Goal: the biaxial strain in the (001) plane that brings the in-plane stress of AlGa3As2P2 (Pm) to -1.949 GPa, within 0.200 GPa. Each run is a calculation with GFN1-xTB in tblite 0.8.0. For reference, the settings that can be run are -1.6, -0.8, +0.8 and +1.6 %. Values in between cannot be computed directly.

The first run, at +0.8 %, gives 0.993 GPa.

The value so far is too high. Since more stretching needs more tensile stress, the next run moves to -0.8 %, which gives -0.938 GPa.

Linearly, the last two runs point to about -1.64 %. The run at -1.6 %, as close as the settings allow, gives -2.008 GPa.

This lies within the tolerance of the target, so the search ends here.